Selecting one of the crystals that contain germanium by its elastic constant C11

The search looks among 16 crystals that contain germanium for one with an elastic constant C11 of 88.0 GPa, within 10.0 GPa. Each candidate is calculated in turn with r2SCAN in the unnamed code.

Earlier calculations provide the volume per atom of all candidates. They are collected in the table below.

```
candidate         structure  volume per atom (Å³)
ZnGeSb2               I-42d                  28.5
Ge3N4                 I-43d                  11.3
GeC                    P3m1                  11.9
GeSe              rock salt                  22.2
NiGe2              fluorite                  15.3
RbGeI3     cubic perovskite                  40.9
Sr2HfGeO6             Fm-3m                  12.3
TiTaGe2                R-3m                  17.5
NbGe2                P6_222                  16.2
TiWGe2                 P4mm                  15.5
Ge2SeS3                R-3m                  20.5
MgZnGe2O6                R3                   9.8
RuGe2                I4/mcm                  15.5
Ru4Si3Ge                 R3                  13.3
ZrGeO4                I-4m2                  12.4
ZrHfGe2O8               I-4                  10.4
```

The search was guided by earlier results for crystals that contain germanium. In these, the elastic constant C11 is mostly lower where the volume per atom is larger.

The search starts with NbGe2. The result is 291.9 GPa. The result is too high. The next crystal, ZnGeSb2, has a larger volume per atom of 28.5 Å³. It yields 82.5 GPa. This is the crystal that was looked for. No further crystals were checked.